This section determines the pressure at which the density of AlIn2SbAs2 (P3m1) reaches 5.23 g/cm³, within 0.02 g/cm³. The answer is obtained from r2SCAN calculations in VASP. The available runs are restricted to the settings 0, 1, 2 and 3 GPa.

The first run, at 0 GPa, gives 5.09 g/cm³. As the current value is too low and pressure raises the density, the search moves to 1 GPa. The result there is 5.18 g/cm³. Drawing a straight line through the two most recent results gives about 1.6 GPa for the target. The run at 2 GPa, the nearest available setting, gives 5.26 g/cm³. The results for 1 GPa and 2 GPa enclose the target of 5.23 g/cm³, but both miss it by more than the tolerance, and no other setting lies between them. The best available result is 5.26 g/cm³, for 2 GPa. A linear estimate puts the target at about 1.6 GPa.